# Volume per atom of NaFeO2 (C2/m) as a function of biaxial strain in the (100) plane

Which biaxial strain in the (100) plane gives NaFeO2 (C2/m) a volume per atom of 11.20 Å³, within 0.02 Å³? Runs with SevenNet-l3i5 in SevenNet settle it. The available settings are 0, +0.8, +1.6 and +2.4 %, and no others can be run.

The search starts at 0 %, with a result of 11.00 Å³. The current value is too low. It is known that stretching a crystal usually gives it more volume. This points to +0.8 %, and the run there gives 11.11 Å³. A straight line through the last two runs reaches the target at about +1.45 %. The nearest available setting is +1.6 %, which gives 11.21 Å³. This is within the tolerance of the target, so the search ends.